## Search for a given transverse speed of sound among crystals of space group P3m1

To find which of 9 crystals of space group P3m1 came to a transverse speed of sound of 2.05 km/s, within 0.05 km/s, candidates were calculated singly in UPET 0.3.1 with PET-OMAD-S. The candidates are listed below with their known mean atomic mass.

```
candidate   mean atomic mass (u)
Ga3SbAsP                    72.8
Al2GaSb2As                  73.7
Pd4Te5Se3                  108.4
Zn3BeSeS3                   47.5
Ti2TaW3                    138.0
Ru2SiGe                     75.7
MgTiAlInN4                  33.8
Si3Sn                       50.7
ZrTa3Al2C2                  89.0
```

The search was guided by a trend seen earlier for crystals of space group P3m1: where the mean atomic mass was higher, the transverse speed of sound was mostly lower. The calculation for ZrTa3Al2C2, the starting candidate, gave 3.32 km/s. Too high. The search moved to a higher mean atomic mass and chose Ti2TaW3, at 138.0 u, which gave 2.02 km/s. This was the crystal sought, and the search ended after two runs.